### Finding the biaxial strain in the (100) plane that gives Si10GeSn (Cm) a chosen band gap

This section searches for the biaxial strain in the (100) plane that gives Si10GeSn (Cm) a band gap of 0.534 eV, within 0.020 eV, using GLLB-SC in GPAW. We did not relax the structures with the same method: that step was done with r2SCAN. Calculations are available only at the following settings: -3, -2, -1 and 0 %.

Our first setting is 0 %. The result is 0.846 eV.

The first run used the setting at one end of the available range, and its result was too high. That leaves only the settings on one side, so the workflow moves on to −2 %, which gives 0.731 eV.

The result moved toward the target without reaching it, so the next run goes further, to −3 %, and gives 0.525 eV.

With that, the target is reached within the tolerance and the workflow stops.

Interpolating between the runs, the value would be exactly 0.534 eV at about −2.96 %.